Among 10 crystals of space group P-6m2, I look for a Debye temperature of 367.48 K within 20.00 K. Each candidate is calculated in turn with PET-OMAD-S in UPET.

Earlier calculations give the mean nearest-neighbour distance for each candidate, as summarised below.

| candidate | mean nearest-neighbour distance (Å) |
|---|---|
| InCuPd2 | 2.62 |
| BaAgAs | 2.90 |
| Al3Ir | 2.62 |
| Zr5MoN6 | 2.23 |
| Pt6RhIr | 2.71 |
| Pd2TeSe | 2.70 |
| BaPdAs | 2.81 |
| VWN2 | 2.11 |
| HfRuWC | 2.31 |
| Li6GaCu | 2.69 |

Among crystals of space group P-6m2, a larger mean nearest-neighbour distance has mostly gone with a lower Debye temperature in earlier results, and I rely on this to choose among the candidates. A first calculation for InCuPd2 yields 232.82 K. With the result below the target, I move to Zr5MoN6, whose mean nearest-neighbour distance of 2.23 Å is smaller. The calculation gives 602.20 K. With the result above the target, I move to HfRuWC, whose mean nearest-neighbour distance of 2.31 Å is larger. The calculation gives 368.66 K. This crystal is the one sought, as its value is close enough to 367.48 K to meet the tolerance.